Tuning the minimum direct gap of Ga3InCu4O8 (P-3m1) by biaxial strain in the (10-10) plane

At what biaxial strain in the (10-10) plane would the minimum direct gap of Ga3InCu4O8 (P-3m1) reach 1.13 eV, within 0.02 eV? Calculations with optB88-vdW in SIESTA were used to find out. The atomic positions and cells came from an earlier relaxation with PBEsol. Only a fixed set of settings was available for the simulations: -2, -1, 0, +1 and +2 %.

A first calculation at 0 % yielded 1.22 eV. The first value was too high. Without knowing which way to move, we ran a second calculation at +2 %, which gave 1.03 eV. The last two runs, joined by a straight line, pointed to roughly +0.9 %. At +1 %, the closest setting on offer, the result was 1.12 eV. The value was within the tolerance of the target, which ended the search after three runs.